The aim here is to find the biaxial strain in its plane at which InS (single layer) has an electron affinity of 4.20 eV, within 0.01 eV. The electron affinity was calculated with HSE06 in VASP. The crystal structures used here had been relaxed beforehand with PBEsol. Runs could be performed only at 0, +0.8, +1.6 and +2.4 %.

Starting at 0 %, we obtain 4.01 eV. Because the first run was made at an extreme setting and its value came out too low, the search can move in one direction only. With +0.8 %, the result is 4.11 eV. Fitting a straight line to the last two points gives an estimate of about +1.52 %. The next run is at the nearest available setting, +1.6 %, and gives 4.20 eV. This value is close enough to the target of 4.20 eV, and no further runs are needed.